**Search among crystals of space group Fm-3m for a given effective hole mass**

Aim: find which of 11 crystals of space group Fm-3m has an effective hole mass of 1.183 mₑ, within 0.060 mₑ. The effective hole mass is calculated with PBEsol in Quantum ESPRESSO, one candidate at a time. The minimum direct gap of every candidate is known from earlier calculations:

```
candidate   minimum direct gap (eV)
Ba2ZrTiO6                      2.37
Li3As                          2.46
Li3Sb                          2.45
Rb2KAsF6                       4.51
Li3P                           3.39
Ba2TaAlO6                      3.65
Sr2MoPbO6                      0.42
Rb2TeBr6                       2.12
Rb2KBiF6                       4.78
Na2LiAlH6                      2.63
Cs2AgBiBr6                     2.22
```

The choice uses a trend seen before in crystals of space group Fm-3m. Crystals of this kind with a larger minimum direct gap mostly have a larger effective hole mass.

Run 1 is for Rb2KBiF6. It gives 1.890 mₑ. Above the target. Next candidate: Li3P, with a smaller minimum direct gap of 3.39 eV. Result: 0.408 mₑ. A linear estimate places the target near a minimum direct gap of 4.12 eV. The next candidate is Rb2KAsF6 (4.51 eV), the closest of those remaining, with a result of 1.929 mₑ. A straight line through the last two results puts the target at a minimum direct gap of about 3.96 eV. Closest among those left is Ba2TaAlO6 (3.65 eV), which gives 1.146 mₑ. This crystal is the one sought. The search ends.